The question is what biaxial strain in the (10-10) plane brings the volume per atom of CoRh (WC type) to 12.49 Å³, give or take 0.04 Å³. It is settled by PBEsol calculations in the unnamed plane-wave code. The choice is restricted to -2.4, -1.2, 0, +1.2 and +2.4 %.

A first run is made at +2.4 %. It gives 12.69 Å³. So far the result is too high. It is known that stretching a crystal usually gives it more volume. The search therefore moves to 0 %, which gives 12.30 Å³. The last two runs, joined by a straight line, point to about +1.2 %. The run is made at +1.2 %, the nearest setting, and gives 12.49 Å³. This is close enough, and the search ends.